### Finding the pressure that gives Sc2PCl (Fmmm) a chosen volume per atom

We want the volume per atom of Sc2PCl (Fmmm) to come to 17.3 Å³, within 0.1 Å³, and ask which pressure achieves this. The answer comes from PBEsol calculations in GPAW 26.7.0. The choice is restricted to 0, 3, 6 and 9 GPa, since these are the only settings at which a run can be made.

At 0 GPa, the starting point, the result is 19.3 Å³. So far the value is too high. Physics gives a clear hint here: pressure lowers the volume per atom. Following that hint, we move to 3 GPa and obtain 18.4 Å³. A straight line through the last two runs reaches the target at about 6.7 GPa. The nearest setting available is 6 GPa, which gives 17.7 Å³. The last two points, joined by a straight line, reach the target at about 7.7 GPa. At 9 GPa, the nearest setting, the result is 17.1 Å³. No available setting meets the tolerance. The neighbours 6 GPa and 9 GPa bracket 17.3 Å³, yet both miss it by too much. The best we can offer is 9 GPa, which gives 17.1 Å³. Interpolating linearly between them puts the target at roughly 8.0 GPa.